Selecting one of the crystals that contain potassium by its density of states near the Fermi level

Among 10 crystals that contain potassium, we look for one with a density of states near the Fermi level of 3.270 states/eV per atom within 0.100 states/eV per atom. The density of states near the Fermi level is calculated for one candidate at a time with LDA in Quantum ESPRESSO 7.5. Before these calculations, the structures were relaxed with r2SCAN. For all candidates, the mean atomic mass is known in advance, as listed below.

<table>
<tr><th>candidate</th><th>structure</th><th>mean atomic mass (u)</th></tr>
<tr><td>K2IrF6</td><td>P-3m1</td><td>42.71</td></tr>
<tr><td>KBaV2O6</td><td>Fm-3m</td><td>37.43</td></tr>
<tr><td>KCdI3</td><td>cubic perovskite</td><td>106.44</td></tr>
<tr><td>K2PbClF6</td><td>Fm-3m</td><td>43.48</td></tr>
<tr><td>KS</td><td>P6_3/mmc</td><td>35.58</td></tr>
<tr><td>KBaTa2O6</td><td>Fm-3m</td><td>63.43</td></tr>
<tr><td>KS</td><td>rock salt</td><td>35.58</td></tr>
<tr><td>KSnO3</td><td>P4mm</td><td>41.16</td></tr>
<tr><td>K2PbIF6</td><td>Fm-3m</td><td>52.63</td></tr>
<tr><td>KS</td><td>NiAs type</td><td>35.58</td></tr>
</table>

Among crystals that contain potassium, a higher mean atomic mass mostly goes with a lower density of states near the Fermi level. This is known from earlier results. We use it to choose the next candidate.

The search starts with KCdI3, which gives 0.406 states/eV per atom.

The value lies below the target. The next choice is K2PbIF6, with a lower mean atomic mass of 52.63 u. It gives 0.844 states/eV per atom.

Too low a result calls for a lower mean atomic mass. The candidate KS (P6_3/mmc), at 35.58 u, gives 3.301 states/eV per atom.

This value is within the tolerance. The search ends with this crystal, after three runs.